**Matching a target surface energy among films that contain zinc**

This search uses r2SCAN+D3(BJ) in the unnamed code to calculate the surface energy of 14 films that contain zinc, one at a time, until one comes to 2.27 J/m² within 0.07 J/m². From previous calculations, the mean nearest-neighbour distance of every candidate is known. The table lists them.

```
candidate          crystal structure    film  mean nearest-neighbour distance (Å)
ZnGeO3(11-20)                    R-3   5.0 Å                               1.8467
Zn2SiO4(010)                    Pbam  14.0 Å                               1.8304
ZnP2(100)                     Pna2_1   4.6 Å                               2.2128
InGaZnO4(11-20)                  R3m   6.6 Å                               1.9292
MgZnHgTe3(100)                  Imm2  11.2 Å                               2.6946
Zn2Al7(10-10)                  P-31m   8.5 Å                               2.6921
Zn2SeS(11-20)                   P3m1   7.8 Å                               2.3054
LiZnP(110)              half-Heusler  10.2 Å                               2.4097
ZnCN2(110)                     I-42d  12.4 Å                               1.3963
MgZn2Te3(100)                   Imm2  10.9 Å                               2.6289
MgZnO2(010)                     C2/m   4.5 Å                               2.0279
MgZn2N2(11-20)                 P-3m1   5.0 Å                               2.0355
Zn2BeTeSe2(11-20)               P3m1   4.0 Å                               2.2947
NaScZn4N4(100)                  P2/m   5.8 Å                               2.0483
```

Among films that contain zinc, a larger mean nearest-neighbour distance has mostly gone with a lower surface energy in earlier results. That is used here to pick candidates. Candidate one is MgZnO2(010), and it gives 2.47 J/m². That is too high, so a crystal with a larger mean nearest-neighbour distance is next: ZnP2(100), whose mean nearest-neighbour distance is 2.2128 Å. It gives 0.78 J/m². Using a linear estimate, a mean nearest-neighbour distance of about 2.0498 Å should hit the target. The best match left is NaScZn4N4(100), with 2.0483 Å, and its result is 1.06 J/m². The result is below the target. Moving to a smaller mean nearest-neighbour distance, we try MgZn2N2(11-20) (2.0355 Å), which gives 2.22 J/m². That matches 2.27 J/m² closely enough, so this crystal is the one.